Setting share of Ti replaced by Hf to reach a given lattice parameter b in ZrTi3O8 (C222)

Search over share of Ti replaced by Hf for ZrTi3O8 (C222). Goal: lattice parameter b = 10.082 Å within 0.030 Å. Runs: MACE-MPA-0, MACE 0.3.16. Runs are available only at 0, 33.3, 66.7 and 100 %.

Run 1, at 66.7 %: 10.470 Å. Above target, direction unknown from one point. Second run at 33.3 % gives 10.196 Å.

Still short of the target. Further on at 0 % gives 10.073 Å. This is within the tolerance around the target of 10.082 Å, so the search ends here after three runs.